### How the strain along [100] under uniaxial stress must be set to reach the wanted volume per atom in Si (C2/m)

Problem: at which strain along [100] under uniaxial stress does the volume per atom of Si (C2/m) reach 21.117 Å³, to within 0.020 Å³? This is answered by calculations with PBEsol in VASP. The available settings are 0, +1.2, +2.4 and +3.6 %. Runs cannot be performed anywhere else.

Starting at +1.2 %, the calculation gives 20.973 Å³.

The value so far is too low. Since stretching a crystal usually gives it more volume, the next setting to try is +2.4 %, which gives 21.113 Å³.

This is within the tolerance of the target, so the search ends here.